### Searching crystals of space group Imm2 for a wanted volume per atom

The task here is to pick out, from 14 crystals of space group Imm2, one with a volume per atom of 17.02 Å³ to within 0.80 Å³. The volume per atom is calculated one crystal after another, using PET-OMat-S in UPET. For reference, the mean atomic mass of each candidate, known beforehand:

```
candidate     mean atomic mass (u)
TiTaVB3                      52.03
Ge3C2                        48.38
Ga2In3As3P2                  77.06
SiGe2Sn3                     88.25
InAu2Sb3                    145.67
Al3AsPN                      33.47
B5As2N3                      24.59
Ga2WB2                       68.98
Zr2Hf2NbC3N2                 69.64
SnPb2Te2Se                  144.55
Al2Ga3Sb5                    87.19
Ga3BiSbP                     95.15
Sb3N5                        54.41
TiVMoN3                      39.46
```

Guide for the choice: in earlier results for crystals of space group Imm2, those with a higher mean atomic mass mostly also have a larger volume per atom.

1. Starting with Al2Ga3Sb5, the calculated volume per atom is 30.10 Å³.
2. Too high. Going to a lower mean atomic mass, I picked Al3AsPN (33.47 u), which gives 17.45 Å³.

That matches the target of 17.02 Å³, and the search is done after two runs.